We determine the thickness of a film with (001) faces for which the work function of ZrAs2 (Pnma) equals 4.88 eV within 0.03 eV, and we do so by running PBEsol calculations in VASP. Our runs are limited to the settings 4.5, 9, 13.5 and 18 Å.

We begin with a run at 9 Å, which gives 4.33 eV.

We are below the target but cannot yet tell which way to go, so we run at 13.5 Å as well. This gives 4.28 eV.

The last change takes us the wrong way. We therefore switch to 4.5 Å, on the other side, and obtain 4.86 eV.

This meets the target of 4.88 eV within the tolerance, and the search finishes after three runs.